Finding the biaxial strain in the (0001) plane that gives LiPt2Sn (P6_3/mmc) a target volume per atom

We look for the biaxial strain in the (0001) plane at which LiPt2Sn (P6_3/mmc) has a volume per atom of 18.12 Å³, within 0.02 Å³, using MACE-MPA-0 calculations in MACE 0.3.16. Calculations are available only at the following settings: -0.75, 0, +0.75 and +1.5 %.

We start at +0.75 % and obtain 18.30 Å³.
So far the result is too high. It is known that stretching a crystal usually gives it more volume. The search therefore continues with -0.75 % and obtains 18.06 Å³.
Since the target falls between the runs at -0.75 % and +0.75 %, we try 0 %, between them, and obtain 18.17 Å³.
Neither -0.75 % nor 0 % gives a result within the tolerance, although the target of 18.12 Å³ falls between them and no setting lies in between. Of the two, 0 % comes closer, with 18.17 Å³. A straight line through both results meets the target at roughly -0.34 %.

Each run mentioned so far appears in the table below, listed in the order of calculation.

| strain (%) | volume per atom (Å³) |
|---|---|
| 0.75 | 18.30 |
| -0.75 | 18.06 |
| 0 | 18.17 |